The task is to find the share of Zn replaced by Mg that brings the band gap of Zn5CdSe6 (P3m1) to 1.06 eV, within 0.04 eV. Each run is a calculation with LDA in VASP. Runs are possible only at the settings 0, 20, 60, 80 and 100 %.

Start with a run at 80 %. This gives 1.43 eV. That is too high. A single point does not show the trend. A run at 100 % gives 1.73 eV. The linear estimate is 55 %. Of the available settings, 60 % is nearest. It yields 1.21 eV. We keep going in the same direction, to 20 %. The value there is 1.06 eV. The result agrees with the target 1.06 eV within the tolerance. We stop after four runs.

Here are all the runs in a single table. The rows follow the sequence of the work.

```
share replaced (%),band gap (eV)
80,1.43
100,1.73
60,1.21
20,1.06
```